Selection of crystals that contain nickel by formation energy

For 8 crystals that contain nickel, the formation energy is calculated successively with PBE+U in VASP until one is found with a value of -0.51 eV/atom, within 0.09 eV/atom. For all candidates, the mean atomic mass is available beforehand and appears in the table that follows.

```json
[
  {"candidate": "Eu2Ni12As4P3", "structure": "P-6", "mean atomic mass (u)": 67},
  {"candidate": "HfNi2O4", "structure": "P2_1", "mean atomic mass (u)": 51},
  {"candidate": "GdNi9Ge4", "structure": "I4/mcm", "mean atomic mass (u)": 70},
  {"candidate": "CsMnNiF5", "structure": "C2/c", "mean atomic mass (u)": 43},
  {"candidate": "LaGdNi7", "structure": "R-3m", "mean atomic mass (u)": 79},
  {"candidate": "LiLa4NiO8", "structure": "Cmmm", "mean atomic mass (u)": 54},
  {"candidate": "FeNi2As2O8", "structure": "Cmce", "mean atomic mass (u)": 35},
  {"candidate": "NaNi2BiF8", "structure": "I422", "mean atomic mass (u)": 42}
]
```

In crystals that contain nickel, a higher mean atomic mass has usually been associated with a higher formation energy. This observation, limited to crystals that contain nickel, guides the order in which candidates are examined. For CsMnNiF5, the first candidate, the formation energy is found to be -2.70 eV/atom. As the result is too low, Eu2Ni12As4P3 is chosen next, its mean atomic mass of 67 u being higher. It produces -0.54 eV/atom. The value lies within the tolerance of the target, and the crystal sought has been identified after two runs.